Using the unnamed code with PBEsol, we search for the biaxial strain in the (0001) plane that brings the volume per atom of Al2BiP (R-3m) to 20.71 Å³ within 0.04 Å³. Only the settings -2.4, -1.2, 0, +1.2 and +2.4 % are admissible for the calculations.

We start at 0 % and obtain 20.47 Å³. +1.2 % is chosen next because the value is too low and stretching a crystal usually gives it more volume. This run gives 20.70 Å³. The result is close enough to the target of 20.71 Å³, so no further runs are needed.